At which biaxial strain in the (001) plane does the Fermi velocity of TiSi (Cmmm) reach 4.512 ×10⁵ m/s, within 0.009 ×10⁵ m/s? We answer this with calculations using r2SCAN in the unnamed plane-wave code. Runs are available at 0, +0.75, +1.5 and +2.25 % and at no other settings.

To begin, we try 0 %. The result is 4.618 ×10⁵ m/s.

The value from the first run, made at the end of the range, is too high. The remaining settings all lie on one side, so +1.5 % comes next. It yields 4.515 ×10⁵ m/s.

That is within the tolerance, and no further runs are needed.